Screening crystals of three elements by volume per atom

The runs below search 11 crystals of three elements for one with a volume per atom of 12.2 Å³, within 0.8 Å³. Candidates are taken in turn, and each is calculated with PBE in VASP. Before any calculation of the target property, the mean atomic mass of every candidate was already available, as listed below.

| candidate | structure | mean atomic mass (u) |
|---|---|---|
| LaNi4B | P6/mmm | 64.08 |
| BaPb3Se4 | Pm-3m | 134.35 |
| AlIn2Co2 | Cmce | 74.90 |
| Fe3Co2Ni | Cmmm | 57.35 |
| Y2Fe2Co15 | R-3m | 61.76 |
| MgCd4O5 | R3m | 55.39 |
| ZnSiBi2 | R3m | 127.86 |
| NaAgAs | P6_3/mmc | 68.59 |
| MgCu2O4 | spinel | 30.77 |
| TiAl2Co | R-3m | 40.19 |
| KTlI2 | P-3m1 | 124.32 |

For crystals of three elements, earlier results show that the mean atomic mass and the volume per atom mostly rise together, with a higher mean atomic mass usually meaning a larger volume per atom. This pattern guided which candidates were tried.

1. A first calculation, for LaNi4B, returns 13.1 Å³.
2. The result is too high. A crystal with a lower mean atomic mass is chosen next, namely Y2Fe2Co15, with 61.76 u, and the calculation gives 12.7 Å³.

That result matches the target of 12.2 Å³, so this crystal is the one that was sought.